Among 11 crystals that contain oxygen, an elastic constant C12 of 77.28 GPa, within 5.00 GPa, is sought. Each candidate is calculated in turn with optB88-vdW in SIESTA 5.4.2. Values of the mean nearest-neighbour distance, taken from earlier calculations, are listed for all candidates.

```
candidate         structure  mean nearest-neighbour distance (Å)
Mg4SiSnO8             F-43m                                 1.90
ZnSnO2                 P4mm                                 2.09
TiO2               P4_2/mnm                                 1.96
IrO2                 rutile                                 1.97
GaBiO3     cubic perovskite                                 2.12
BaTaO3     cubic perovskite                                 2.23
NbAlPb2O6             Fm-3m                                 2.12
SiO2               P4_2/mnm                                 1.78
SrZnO2               P4/mmm                                 2.20
SnO                  P4/nmm                                 2.28
Sr3SnO                Pm-3m                                 2.78
```

For crystals that contain oxygen, earlier results link a larger mean nearest-neighbour distance to a lower elastic constant C12 in most cases. The choice follows this rule.

The first candidate is ZnSnO2, with an elastic constant C12 of 85.38 GPa. This is too high, so the next candidate has a larger mean nearest-neighbour distance: GaBiO3, with 2.12 Å. It gives 112.95 GPa. The result for GaBiO3 moved away from the target, against the rule of thumb, so mean nearest-neighbour distance is not all that counts. Since that is too high, BaTaO3 is run next for its larger mean nearest-neighbour distance (2.23 Å). It gives 97.12 GPa. Following a linear estimate, the target should lie at a mean nearest-neighbour distance of about 2.37 Å. No remaining crystal is closer to this than SnO, at 2.28 Å. Its result is 76.91 GPa. That is close enough to the target, and this crystal is the one looked for.